The surface energy of films with (10-10) faces and the search for a prescribed value

The following question is considered: which of 8 films with (10-10) faces has a surface energy of 0.37 J/m², within 0.03 J/m²? The surface energy is obtained with PBE+D3(BJ) in CP2K, one candidate after another.

From earlier calculations, the mean nearest-neighbour distance is known for each of the candidates. The table below gives these values.

| candidate | crystal structure | film | mean nearest-neighbour distance (Å) |
|---|---|---|---|
| ZnO(10-10) | wurtzite | 8.4 Å | 1.92 |
| AlGa2In3As3P3(10-10) | P31m | 18.5 Å | 2.46 |
| CdSe(10-10) | wurtzite | 3.7 Å | 2.61 |
| SnO2(10-10) | P3_121 | 7.6 Å | 2.00 |
| CuSn(10-10) | NiAs type | 3.6 Å | 2.58 |
| CdS(10-10) | wurtzite | 10.7 Å | 2.50 |
| LiCl(10-10) | wurtzite | 13.6 Å | 2.31 |
| Al2GaB3P3N3(10-10) | P31m | 4.8 Å | 1.69 |

In earlier results for films with (10-10) faces, the surface energy mostly falls as the mean nearest-neighbour distance rises, a larger mean nearest-neighbour distance going with a lower surface energy. This trend guides the selection.

1. The calculation is first performed for AlGa2In3As3P3(10-10), yielding a surface energy of 0.56 J/m².
2. Since the value exceeds the target, a candidate with a larger mean nearest-neighbour distance is chosen, namely CdSe(10-10) (2.61 Å). The calculation yields 0.36 J/m².

This crystal is therefore the one that was sought, and the search ends.